Target for AlAgTe2 (I-42d): minimum direct gap of 1.043 eV, tolerance 0.008 eV. The setting varied is biaxial strain in the (100) plane. Calculations use PBEsol in GPAW with local orbitals. These calculations start from structures relaxed with HSE06. The available settings are -3, -1.5, 0, +1.5 and +3 %, and no others can be run.

First run at 0 % gives 1.083 eV. Too high, and the direction is not yet known. Second run at -1.5 %: 1.118 eV. Drawing a line through the last two results gives about +1.7 %. At +1.5 % the result is 1.040 eV. Close enough to the target of 1.043 eV. Search finished.